From a set of 17 crystals that contain scandium, a crystal with a mean nearest-neighbour distance of 2.91 Å, allowing a deviation of 0.05 Å, is to be found. Each candidate is calculated individually in the unnamed plane-wave code at the HSE06 level.

The following table gives the known mean atomic mass of every candidate.

```
candidate,mean atomic mass (u)
La2ScAlO6 (C2/m),45
ScVB2O6 (R-3),21
ScWO4 (Cmmm),49
La2ScInO6 (P2_1/c),53
ScGaB2O6 (R-3),23
SrSc2TiO6 (P4/mmm),32
Sc2AlN3 (I4/mmm),26
Sc4AlInN6 (Cmmm),34
LiScRhSb (F-43m),69
Y2ScAlO6 (C2/m),35
Sc2GeTe4 (I-4m2),96
Lu2ScAlO6 (C2/m),52
ScAlIn2O6 (C2/m),40
ScAlGa2O6 (C2/m),31
ScN (rock salt),29
Sc2CuO4 (I4/mmm),31
ScInB2O6 (R-3),28
```

Candidates are selected using a trend found in earlier results for crystals that contain scandium: those with a higher mean atomic mass mostly have a larger mean nearest-neighbour distance.

As the first candidate, Lu2ScAlO6 is calculated, and its mean nearest-neighbour distance comes out as 1.97 Å. The last result falls short of the target. A candidate with a higher mean atomic mass is therefore calculated: Sc2GeTe4 (96 u), which yields 2.89 Å. The target is thereby met within the tolerance, and this crystal is taken as the one looked for.